## Setting the volume per atom of Ba2ZrSnO6 (P4/mmm) by biaxial strain in the (100) plane

The aim here is to find the biaxial strain in the (100) plane at which Ba2ZrSnO6 (P4/mmm) has a volume per atom of 14.986 Å³, give or take 0.050 Å³. Each run uses PET-OMAD-S in UPET 0.3.1. For this, the options are -1.5, 0, +1.5 and +3 %, with nothing outside that list.

The first run, at 0 %, gives 14.341 Å³. +1.5 % comes next, because the value is too low and stretching a crystal usually gives it more volume. This run gives 14.656 Å³. The last two runs, joined by a straight line, suggest about +3.1 %. At +3 %, the nearest setting on offer, the result is 14.986 Å³. This result is within tolerance, and the search is done.